To find the pressure at which the change in volume per atom of ZrVSiGe (Pmm2) is -5.6 %, within 0.3 %, I ran a series of calculations with PBEsol in GPAW 26.7.0. Runs are possible only at 2.5, 5, 7.5 and 10 GPa, so that is the set of settings to choose from.

To begin with I tried 5 GPa, which gave -3.3 %. The value was too high. A single run says nothing about the direction, so the second run went to 7.5 GPa, where the result was -4.7 %.

On a straight line through the previous two points the target falls at about 9.1 GPa. Taking the nearest setting, 10 GPa, gave -6.1 %. The search ended without a match. The target of -5.6 % lies between the results for the neighbouring settings 7.5 GPa and 10 GPa, but neither comes within the tolerance. 10 GPa is the closer one, giving -6.1 %. Interpolating linearly between the two, the target would be reached at about 9.1 GPa.

For reference, the table below lists every run from above in the order it was done.

```
pressure (GPa),change in volume (%)
5,-3.3
7.5,-4.7
10,-6.1
```